At which biaxial strain in the (001) plane does the density of BaSrZrHfO6 (F-43m) come to 6.82 g/cm³, within 0.02 g/cm³? The question is addressed by calculations with SevenNet-l3i5, carried out in SevenNet. Runs can be carried out at -2, -1, 0, +1 and +2 %, and at no other settings.

The first run, at 0 %, gives 6.62 g/cm³. Given that stretching a crystal usually lowers its density, and that the present value is too low, the setting -1 % follows. Its result is 6.72 g/cm³. A straight line through the last two runs reaches the target at about -2.0 %. The nearest available setting is -2 %, which gives 6.82 g/cm³. This lies within the tolerance, and the search ends.